The density of GaInCu2S4 (I-42m) is to reach 4.612 g/cm³, within 0.020 g/cm³, by choice of the pressure. Runs use HSE06 in VASP 6.6.1. Runs are possible only at the following settings: 0, 1.5, 3, 4.5 and 6 GPa.

A first run at 0 GPa yields 4.499 g/cm³. The current value is too low. It is known that pressure raises the density. The next setting is therefore 3 GPa, giving 4.699 g/cm³. A straight line through the last two runs reaches the target at about 1.7 GPa. The nearest available setting, 1.5 GPa, gives 4.620 g/cm³. This is within the tolerance. The search is complete after three runs.